Tuning the shortest interatomic distance of CsSnI3 (cubic perovskite) by varying the biaxial strain in the plane normal to [001]

At which biaxial strain in the plane normal to [001] does the shortest interatomic distance of CsSnI3 (cubic perovskite) reach 3.042 Å, within 0.005 Å? Answered by PBE calculations in the unnamed plane-wave code. Settings other than -3, -1.2, -0.6 and 0 % cannot be run.

Beginning at −0.6 %: 3.117 Å. Value too high. Because stretching a crystal usually moves its atoms apart, the search moves to −3 %. Result: 3.042 Å. This lies within tolerance. No further runs are needed.